### Screening crystals that contain oxygen for a target mean nearest-neighbour distance

Which of 14 crystals that contain oxygen has a mean nearest-neighbour distance of 2.42 Å, within 0.03 Å? The mean nearest-neighbour distance is calculated for one candidate at a time, with r2SCAN in the unnamed code.

The following table lists the candidates with their mean atomic mass, known beforehand.

```
candidate                  mean atomic mass (u)
Ba2SrTi3O9 (Pm)                            43.3
CaCd3O4 (Pm-3m)                            55.2
Na2SO4 (Fddd)                              20.3
Sc2TaVO8 (I-4)                             37.5
Ge2Sb2O (Cmc2_1)                           81.0
MgHfAl2O6 (R3)                             35.3
NaNbO3 (cubic perovskite)                  32.8
Mg4Bi2O (I4/mmm)                           75.9
Ba2YNbO6 (Fm-3m)                           55.2
BaHfAl2O6 (P4/mmm)                         46.6
TiSi2O6 (C222)                             22.2
LuNbSiGeO8 (I-4m2)                         41.4
Rb2KTa3O9 (P3m1)                           59.8
ScAl2InO6 (Cm)                             31.0
```

For crystals that contain oxygen, earlier results link the mean atomic mass and the mean nearest-neighbour distance. A higher mean atomic mass mostly means a larger mean nearest-neighbour distance. The choice of candidates follows this rule.

TiSi2O6 is the first candidate. It gives 1.63 Å.

This is too low, so the next candidate has a higher mean atomic mass: Mg4Bi2O, with 75.9 u. It gives 2.42 Å.

This crystal is the one we looked for. The search ends here.